## Finding the thickness of a film with (100) faces that gives SiGeN2O (P2_1) a chosen mean nearest-neighbour distance

Calculations with r2SCAN, run in the unnamed code, can tell us at which thickness of a film with (100) faces the mean nearest-neighbour distance of SiGeN2O (P2_1) comes to 1.6745 Å, within a tolerance of 0.0020 Å. It helps to keep in mind that the calculations cover just 4.8, 9.5, 14.3 and 19.1 Å, and nothing beyond these settings.

At 14.3 Å, the starting point, the result is 1.6798 Å. That is too high, and a single run does not show which way to move, so a second run is made at 4.8 Å. It gives 1.6476 Å.

The target lies between the results at 4.8 Å and 14.3 Å, so the next run is at 9.5 Å, between the two. It gives 1.6742 Å. This result is within the tolerance, which brings the search to an end.